This search looks for the biaxial strain in the (100) plane at which the volume per atom of Li2AsPS6 (Cm) hits 22.3 Å³ to within 0.1 Å³, using r2SCAN as implemented in GPAW 26.7.0. Calculations can be done at 0, +1, +2 and +3 %, and at no other setting.

Starting point: +3 %, which gives 22.7 Å³. Our last value was too high, and since stretching a crystal usually gives it more volume, we know where to look next. The run at +1 % gives 21.9 Å³. A straight line through the last two runs reaches the target at about +2.0 %. The nearest setting we can use is +2 %, and it gives 22.3 Å³. That meets the target of 22.3 Å³ within the tolerance, so no further runs are needed.